Screening crystals of two elements by Sommerfeld coefficient

Among 10 crystals of two elements, we look for a Sommerfeld coefficient of 2.9 mJ/(K²·mol of atoms), with a tolerance of 0.2 mJ/(K²·mol of atoms). The Sommerfeld coefficient is calculated with PBEsol+DMFT in w2dynamics 1.1.5 on the bands of Quantum ESPRESSO 7.5, one crystal after another. We took the structures as relaxed with r2SCAN and did not relax them again. The DMFT results are for the paramagnetic state at 600 K. Here are the quasiparticle mass enhancements of the candidates, from calculations done before.

```json
[
  {"candidate": "MoB3", "structure": "R-3m", "mass enhancement": 1.044},
  {"candidate": "PtRh", "structure": "P4/mmm", "mass enhancement": 1.163},
  {"candidate": "PdGe", "structure": "Pnma", "mass enhancement": 1.015},
  {"candidate": "Nb4Cu3", "structure": "P6/mmm", "mass enhancement": 1.109},
  {"candidate": "MnFe", "structure": "P4/mmm", "mass enhancement": 1.819},
  {"candidate": "TiSi2", "structure": "Fddd", "mass enhancement": 1.097},
  {"candidate": "Ta3Nb", "structure": "Fm-3m", "mass enhancement": 1.030},
  {"candidate": "FeSi2", "structure": "P4/mmm", "mass enhancement": 1.348},
  {"candidate": "Pd3Ru", "structure": "Cu3Au type", "mass enhancement": 1.656},
  {"candidate": "PtRh", "structure": "P4/nmm", "mass enhancement": 1.161}
]
```

The choice is guided by a trend seen in earlier results for crystals of two elements: a larger quasiparticle mass enhancement mostly means a larger Sommerfeld coefficient.

The first candidate is PtRh (P4/nmm), and its Sommerfeld coefficient comes out as 4.4 mJ/(K²·mol of atoms). This is too high, so we go to a crystal with a smaller quasiparticle mass enhancement: PdGe, whose quasiparticle mass enhancement is 1.015. It gives 0.5 mJ/(K²·mol of atoms). A straight line through the last two results puts the target at a quasiparticle mass enhancement of about 1.105. Of the crystals left, Nb4Cu3 comes nearest, at 1.109, and gives 2.8 mJ/(K²·mol of atoms). This crystal is the one we were looking for.